# Finding a given effective hole mass within crystals of space group Pm

Target: an effective hole mass of 1.416 mₑ, within 0.050 mₑ. Candidates: 10 crystals of space group Pm. Method: WC in GPAW, one candidate per run. The crystal structures were relaxed beforehand with PBEsol.

Earlier calculations give the band gap of each candidate:

<table>
<tr><th>candidate</th><th>band gap (eV)</th></tr>
<tr><td>Al4SbAs2P</td><td>0.895</td></tr>
<tr><td>Al2B2PN3</td><td>1.164</td></tr>
<tr><td>ScZnAlSnN4</td><td>0.784</td></tr>
<tr><td>Si4GeSnN8</td><td>2.753</td></tr>
<tr><td>Si2GeSnO8</td><td>2.276</td></tr>
<tr><td>Pb2SeSO6</td><td>2.817</td></tr>
<tr><td>Zn3CdSeS3</td><td>1.468</td></tr>
<tr><td>ZrGeSn2O8</td><td>1.404</td></tr>
<tr><td>MgZn2CdO4</td><td>0.754</td></tr>
<tr><td>Zn6Te3Se2S</td><td>0.918</td></tr>
</table>

Among crystals of space group Pm, earlier results link a larger band gap to a larger effective hole mass in most cases. The search uses this.

1. The search starts with Pb2SeSO6, which gives 1.721 mₑ.
2. Since the result lies above the target, Si2GeSnO8 comes next, with a smaller band gap of 2.276 eV. Its value is 1.390 mₑ.

This is the crystal the search was looking for.